### Strain along [1-100] under uniaxial stress needed for a given density in LaGaO3 (R-3c)

At what strain along [1-100] under uniaxial stress is the density of LaGaO3 (R-3c) equal to 7.153 g/cm³, within 0.006 g/cm³? r2SCAN calculations in the unnamed code give the answer. The search is limited to 0, +1.2, +2.4 and +3.6 %, as runs at other settings are not possible.

At 0 % the result is 7.229 g/cm³.

The current value is too high. It is known that stretching a crystal usually lowers its density. This points to +2.4 %, and the run there gives 7.157 g/cm³.

+2.4 % gives 7.157 g/cm³. That meets the target, after two runs.